The aim was to find the thickness of a film with (010) faces at which the ionisation energy of TaVO5 (P2_1/m) reached 6.99 eV, within 0.01 eV. This was determined by calculations with PBE in CP2K 2026.2. Calculations could be carried out only at 3.7, 5.6, 7.5 and 9.4 Å.

At 3.7 Å, the starting point, the result was 7.03 eV.

At the outermost setting, the first run had returned a value above the target. The search continued on the one remaining side with 5.6 Å, which gave 7.00 eV.

With this value inside the tolerance, the search was complete after two runs.